My goal was a band gap of 4.101 eV for ZnS (R3m), within 0.020 eV, by adjusting the pressure. I did the calculations in VASP at the mBJ level. Before these calculations I had relaxed the crystal structures with PBEsol. I can't choose the setting freely. The runs can be done at 0, 3, 6 and 9 GPa and at no other values.

I began with 0 GPa, which gave 3.833 eV. The value from my first run was too low, and that run had used the last setting available in that direction. That left one side only, so I tried 6 GPa and got 4.096 eV. That falls within the tolerance, so I did not need further runs. It took two runs in all.